The task is to find, among 14 crystals of space group P2/c, a crystal whose density is 5.18 g/cm³, to within 0.20 g/cm³. Each candidate is calculated in turn with SevenNet-0 in SevenNet.

The mean atomic mass is already known for every candidate and is listed in the table below.

| candidate | mean atomic mass (u) |
|---|---|
| TaAlO4 | 45.32 |
| ZrTiSi4 | 41.91 |
| HfTiO4 | 48.39 |
| Na3BiO4 | 42.74 |
| Ti4CN | 36.25 |
| ZrHfSi4 | 63.68 |
| Hf4CN | 123.33 |
| LaTaO4 | 63.98 |
| YTaO4 | 55.64 |
| LuTaO4 | 69.99 |
| NbInO4 | 45.29 |
| HfTiO | 80.79 |
| LaScAg2O4 | 57.95 |
| ScTaO4 | 48.32 |

In earlier results for crystals of space group P2/c, the mean atomic mass and the density have mostly risen together, so that a higher mean atomic mass usually means a higher density. We follow this pattern when choosing the next candidate. The search starts with LaTaO4, which gives 7.54 g/cm³. Too high. Na3BiO4, with a lower mean atomic mass of 42.74 u, comes next. It yields 5.20 g/cm³. This crystal therefore meets the target, and the search stops after two runs.